Finding the pressure that gives ReMoTe4 (P-6m2) the density we want

The question here is simple: which pressure gives ReMoTe4 (P-6m2) a density of 8.624 g/cm³, to within 0.030 g/cm³? We answer it step by step with rVV10 calculations in VASP 6.6.1. You cannot pick any setting you like, though. A run can be carried out at 0, 1, 2, 3 and 4 GPa only.

Starting at 2 GPa, we obtain 8.521 g/cm³.

At the moment the value is too low. It helps to recall that pressure raises the density. Following this, we choose 4 GPa, and the result is 8.851 g/cm³.

Using a linear estimate based on the last two runs, the target should lie at about 2.6 GPa. We try 3 GPa, the nearest available setting, which gives 8.684 g/cm³.

The settings 2 GPa and 3 GPa are neighbours, and the target of 8.624 g/cm³ lies between their results, but neither result is within the tolerance. The closest is 3 GPa, with 8.684 g/cm³. A straight line between the two results would reach the target at about 2.6 GPa.